# Picking one of the crystals that contain iron by its net spin moment per atom

The task is to find which of 9 crystals that contain iron reaches a net spin moment per atom of 0.96 μB ±0.07 μB. Candidates are run one by one with PBEsol in GPAW. Here are the candidates with their volume per atom, taken from earlier calculations:

```
candidate,structure,volume per atom (Å³)
FeCl3,ReO3 type,25.70
FeCu2SiTe4,Fmm2,25.35
ZnFe3C,Pm-3m,10.46
FeCo2O4,spinel,9.35
HfFePb,P-62m,18.44
ZnCrFeNi,P4mm,12.16
Fe3Rh3Si2Ge,P-6,13.20
Fe2CoNi,I4/mmm,10.88
MnFe2Co,Imma,11.00
```

Among crystals that contain iron, those with a larger volume per atom have mostly had a smaller net spin moment per atom in earlier results. That guides which candidate to try.

First up: FeCu2SiTe4, giving 0.00 μB.

Too low. A smaller volume per atom should help, so the next candidate is Fe3Rh3Si2Ge, with a volume per atom of 13.20 Å³. It gives 0.93 μB.

It matches 0.96 μB, which ends the search after two runs.